We run VASP 6.6.1 with PBE at several values of the pressure until the mean nearest-neighbour distance of SiC (zinc blende) lies within 0.0010 Å of 1.8755 Å. Runs are possible only at 0, 2.5, 5, 7.5 and 10 GPa, and the search therefore stays within this set.

At 5 GPa, the first calculation yields 1.8821 Å.

So far the value is too high. We know that pressure usually brings the atoms closer together. The next run therefore uses 10 GPa and returns 1.8692 Å.

Drawing a straight line through the last two results, we expect the target at about 7.6 GPa. The run at 7.5 GPa, the nearest setting, yields 1.8755 Å.

With this result inside the tolerance around the target of 1.8755 Å, the search concludes after three runs.